### Finding the biaxial strain in the (001) plane that gives FeSbAs (Pmn2_1) a chosen minimum direct gap

The biaxial strain in the (001) plane is varied until the minimum direct gap of FeSbAs (Pmn2_1), calculated with LAK in VASP, lies within 0.005 eV of 0.649 eV. The structures were relaxed beforehand with PBE. The choice is limited to -1, -0.5, 0, +0.5 and +1 %, since runs are possible only there.

The search starts at +1 %, which gives 0.625 eV. Too low at the end of the range: the first run leaves only one side to search. Running 0 % next gives 0.676 eV. By a straight line through the last two points the target lies at about +0.53 %. The run at +0.5 %, nearest to it, gives 0.651 eV. That is close enough to 0.649 eV. The search needed three runs in all.

The following table gives every run in the sequence in which it was carried out.

```
strain (%)  minimum direct gap (eV)
1                             0.625
0                             0.676
0.5                           0.651
```